Using LDA in CP2K, the biaxial strain in the (0001) plane is varied until the maximum zone-centre phonon frequency without LO shift of ZrPCl (P3m1) lies within 2.00 cm⁻¹ of 348.02 cm⁻¹. Runs are possible at -2.4, -1.2, 0, +1.2 and +2.4 % only, so the answer has to be one of these settings.

With the setting at 0 %, the first result is 366.03 cm⁻¹. This is too high, and one run does not show which way to go, so a second run is made at +1.2 %. It gives 357.82 cm⁻¹. The last two runs, joined by a straight line, point to about +2.6 %. The run is made at +2.4 %, the nearest available setting, with a result of 349.25 cm⁻¹. That result lies close enough to 348.02 cm⁻¹, so no further run is needed.